Finding the pressure at which the lattice parameter b of AlGa3P4 (Amm2) is 7.5854 Å, within 0.0080 Å, took several PBEsol calculations in VASP, which I describe below. Runs are possible only at 0, 1.5, 3, 4.5 and 6 GPa, so that is the set of settings to choose from.

My starting point was 0 GPa, and the result there was 7.7020 Å. Since the value was too high and pressure usually shortens the lattice parameters, the sensible next step was 3 GPa. It gave 7.6186 Å. Drawing a straight line through the last two results puts the target at roughly 4.2 GPa. The closest setting I could use was 4.5 GPa, and there the result was 7.5813 Å. Since this lies within the tolerance, the search was complete after three runs.